I looked for a crystal among 12 crystals of space group Pm that contain nitrogen whose band gap is 3.452 eV to within 0.100 eV, computing one at a time with r2SCAN in VASP. Geometries come from an earlier relaxation with PBEsol.

The table gives the mean atomic mass, known beforehand for all candidates.

| candidate | mean atomic mass (u) |
|---|---|
| Hf3Si3N8 | 52.3 |
| Al2AsN | 35.7 |
| AlGa2InP2N2 | 46.4 |
| Ge3Sn3N8 | 49.0 |
| ZrHf3Ti2N6 | 67.2 |
| In2AsN | 79.6 |
| HfSi5N8 | 30.8 |
| Sc2In3B3N8 | 36.2 |
| Y2Sc3Al2InN8 | 37.1 |
| Al2GaBN4 | 23.8 |
| SiGe4SnN8 | 39.2 |
| Ga2AsN | 57.1 |

For crystals of space group Pm that contain nitrogen, previous calculations show mean atomic mass and band gap mostly moving in opposite directions: a higher mean atomic mass, a smaller band gap. The choice follows from that. First candidate Al2AsN, result 0.000 eV. Too low. A lower mean atomic mass should help, so the next candidate is Al2GaBN4, with a mean atomic mass of 23.8 u. It gives 4.213 eV. Linear estimate: the target sits at a mean atomic mass near 25.9 u. Of the remaining candidates, HfSi5N8 (30.8 u) is closest, giving 3.450 eV. It matches 3.452 eV, which ends the search after three runs.